## Point defects in crystals that contain germanium: selection of a crystal with a given change in volume per atom

For 10 point defects in crystals that contain germanium, the task is to find one whose change in volume per atom equals 5.257 % within 0.200 %, by calculating the change in volume per atom of single candidates in UPET with PET-MAD-S 1.6.

For each candidate, the distance to the site's neighbours has been obtained in earlier calculations. These values are listed here.

```
candidate	crystal structure	defect	mean distance to neighbours (Å)
Si5Ge2C3	Cm	10% Ga	1.9737
Si2Ge3Pb	Imm2	16.7% As	2.5933
HfTiSi2Ge2	F222	25% Sn	2.9048
Ge	P6_3/mmc	6.25% Sb, +1.5% biaxial strain in the (0001) plane	2.6431
Si6Ge	R3m	C-doped, cell of 42 atoms	1.9918
SiGe2	C2/m	Sb-doped, +0.5% biaxial strain in the (001) plane, cell of 36 atoms	2.6166
Li2GePbS4	I-42m	Al-doped, cell of 32 atoms	2.2420
Si6GeC5	Cm	16.7% Ga	1.9888
Co4SiGe3	R3	Bi-doped, cell of 32 atoms	2.7552
SrLi2GeS4	I-42m	Ga-doped, +0.8% biaxial strain in the (001) plane, cell of 32 atoms	2.2594
```

Earlier results for point defects in crystals that contain germanium show that those with a larger distance to the site's neighbours mostly have a larger change in volume per atom. This is used to guide the choice of candidates.

Starting with Al-doped Li2GePbS4, a value of 0.846 % was obtained.

Being below the target, the result points to a larger distance to the site's neighbours. For HfTiSi2Ge2 with 25% Sn (distance to the site's neighbours 2.9048 Å), the calculation gave 5.395 %.

The value falls within the tolerance, so the search was stopped at this crystal.